# The density of Mg3ZnO4 (Pm-3m) as a function of strain along [111] under uniaxial stress

Using rigid-ion Morse in LAMMPS 22 Jul 2025, I searched for the strain along [111] under uniaxial stress that brings the density of Mg3ZnO4 (Pm-3m) to 4.56 g/cm³, within 0.01 g/cm³. The settings are limited to -4.5, -3, -1.5 and 0 %, so any run has to use one of them.

My first run was at 0 %. It gave 4.46 g/cm³.

The value so far is too low. Since stretching a crystal usually lowers its density, I moved to -1.5 %, which gave 4.50 g/cm³.

Since the last step helped but fell short, I moved on to -3 %, which gave 4.53 g/cm³.

The last two runs put the target at about -4.5 % on a straight line. At -4.5 %, the nearest available setting, I got 4.56 g/cm³.

Since this lies within the tolerance, no further runs were needed. The search took four runs in total.